A chosen minimum optical phonon frequency sought among crystals of two elements

Sought among 10 crystals of two elements: a minimum optical phonon frequency of 74.0 cm⁻¹, within 5.0 cm⁻¹. Candidates are calculated one at a time with PET-OMat-S in UPET. Below are the bulk moduli of all candidates, as calculated earlier.

| candidate | bulk modulus (GPa) |
|---|---|
| CoRh (Pm) | 153.96 |
| Ge3Pb (P-6m2) | 44.69 |
| Co2Rh (C2/m) | 108.40 |
| ZnAu3 (Cu3Au type) | 125.48 |
| Mg2Ni (I4/mcm) | 60.83 |
| MoSi2 (P6_222) | 198.26 |
| FeNi4 (C2/m) | 162.18 |
| Cr6C5 (C2/m) | 205.71 |
| Al3Ga (Cmmm) | 64.63 |
| Mg2Sn (antifluorite) | 37.65 |

For crystals of two elements, earlier results link a higher bulk modulus mostly to a higher minimum optical phonon frequency. The choice of candidates follows this. Candidate 1 is Cr6C5, with a minimum optical phonon frequency of 174.8 cm⁻¹. The value is above the target, so the next candidate has a lower bulk modulus. This is Co2Rh (108.40 GPa), which gives 74.1 cm⁻¹. Close enough to 74.0 cm⁻¹, so this is the crystal sought.